To find which of 10 crystals that contain copper has a maximum atomic spin moment of 1.60 μB within 0.05 μB, candidates are calculated singly with optB88-vdW in VASP. Before these calculations, all structures had been relaxed with PBEsol. Earlier calculations give the density of states near the Fermi level for every candidate, as listed below.

\begin{tabular}{lrr}
\hline
candidate & structure & DOS within 0.2 eV of the Fermi level (states/eV per atom) \\
\hline
CoNi6Cu & P4/mmm & 1.175 \\
CoCu & WC type & 1.032 \\
AlCo2Cu2 & Imm2 & 0.664 \\
Cu2PtRh & P3m1 & 0.997 \\
CoCuAg2 & P2/m & 0.900 \\
LaNi4Cu & P-6m2 & 0.926 \\
CoNi2Cu & P2/m & 1.300 \\
CoCu3 & P-6m2 & 0.612 \\
CoNiCuPt & Pmmm & 1.344 \\
Ce2CuO4 & I4/mmm & 1.282 \\
\hline
\end{tabular}

For crystals that contain copper, earlier results link the density of states near the Fermi level to the maximum atomic spin moment: where the density of states near the Fermi level is higher, the maximum atomic spin moment is mostly larger. The choice of candidates follows this. The search starts with Ce2CuO4, which gives 0.66 μB. Since the value is below the target, CoNiCuPt is chosen for its higher density of states near the Fermi level of 1.344 states/eV per atom. Its result is 1.72 μB. A linear estimate from the last two results gives a density of states near the Fermi level of about 1.337 states/eV per atom. Of the remaining candidates, CoNi2Cu (1.300 states/eV per atom) is closest. It yields 1.58 μB. The crystal matches the target of 1.60 μB. The search ends after three runs.